The goal is a density of 5.902 g/cm³, within 0.200 g/cm³. The candidates are 11 crystals that contain phosphorus. We compute them one by one using PBE in Quantum ESPRESSO 7.5.

Before any run, we have the mean atomic mass of each candidate. It is listed below.

| candidate | mean atomic mass (u) |
|---|---|
| Mn3GaP (Pm-3m) | 53 |
| In8P3N5 (P3m1) | 68 |
| LiCo6P4 (P-6m2) | 44 |
| BaRu2P2 (I4/mmm) | 80 |
| Zr2CoP (P2_1/m) | 68 |
| Na3PSe2S2 (Fmm2) | 40 |
| Al2Ga4Sb3P3 (P-4m2) | 66 |
| MgCuPCl (P4/mmm) | 39 |
| RuP4 (P-1) | 45 |
| Al5AsP4 (Imm2) | 33 |
| Al3InP4 (Amm2) | 40 |

Among crystals that contain phosphorus, earlier results link the two properties. A higher mean atomic mass mostly comes with a higher density. That guides the next choice.

We calculate RuP4 first and get 4.739 g/cm³. Below target. We go to Mn3GaP, with its higher mean atomic mass of 53 u, and get 5.200 g/cm³. Use the last two results for a linear estimate. It gives a mean atomic mass near 65 u. The best match left is Al2Ga4Sb3P3, at 66 u, which gives 4.361 g/cm³. The result for Al2Ga4Sb3P3 moved away from the target. That goes against the rule of thumb. So the mean atomic mass is not all that matters. We fell short. So we pick BaRu2P2, which has a higher mean atomic mass of 80 u. The result is 6.628 g/cm³. The result is too high, so the next mean atomic mass should be lower. In8P3N5 has 68 u. It gives 5.773 g/cm³. That result falls inside the tolerance. The search ends here with this crystal, after five runs.